## Selecting from crystals that contain aluminium by longitudinal speed of sound

Using r2SCAN in VASP, we calculate the longitudinal speed of sound of 10 crystals that contain aluminium one at a time until one reaches 4.643 km/s, within 0.200 km/s.

The mean atomic mass is already known for every candidate and is listed below:

```
candidate	structure	mean atomic mass (u)
Al4P3N	P-43m	27
AlIn3N4	Pm-3m	53
AlCdSbSe	R3m	85
Ti3AlN4	Pm-3m	28
Al3GaP4	Pm	34
Al2GaAs3	I-4m2	58
GaAlP2	P3m1	40
Al2AsP	R3m	40
AlBAs2	P-4m2	47
AlIn3O4	Amm2	54
```

Since earlier results for crystals that contain aluminium show that a higher mean atomic mass mostly comes with a lower longitudinal speed of sound, we choose the next candidate with this in mind.

For the first candidate, Ti3AlN4, the calculation gives 10.469 km/s.

That is too high, so the next candidate should have a higher mean atomic mass: AlCdSbSe, with 85 u, which gives 4.178 km/s.

The value is too low. A lower mean atomic mass should help, so we take Al2GaAs3, whose mean atomic mass is 58 u, and obtain 5.690 km/s.

After three runs, the search stops without finding the crystal it was meant to find. The rule behind the search and the values obtained so far place the wanted mean atomic mass between 58 u and 85 u, but no remaining candidate has a mean atomic mass in that range. Of the crystals computed, AlCdSbSe came closest, with 4.178 km/s.